## Finding the strain along [100] under uniaxial stress that gives Zr4V4ReW3 (C2/m) a chosen volume per atom

The task is to find the strain along [100] under uniaxial stress at which Zr4V4ReW3 (C2/m) has a volume per atom of 17.389 Å³. A result within 0.009 Å³ counts. We use PBE in VASP. The available settings are -2, -1, 0, +1 and +2 %. No values in between can be computed here.

Run one, at 0 %, gives 17.478 Å³.

We are too high at the moment. Recall that stretching a crystal usually gives it more volume. This points us to -1 %, which gives 17.435 Å³.

A linear estimate from the last two runs puts the target near -2.1 %. We take the closest setting we have, -2 %. The result is 17.394 Å³.

This is close enough to the target of 17.389 Å³. We stop here.